For GaSb (zinc blende), the share of Sb replaced by P is varied until the Young's modulus comes to 130.0 GPa, within 3.0 GPa. The calculations use PBEsol in VASP. Runs are possible at 0, 25, 50, 75 and 100 % only.

At 75 %, the result is 112.5 GPa.

Since one run cannot show the direction, and the value is below the target, the next run is at 100 %. It yields 131.9 GPa.

That meets the target of 130.0 GPa. Search complete.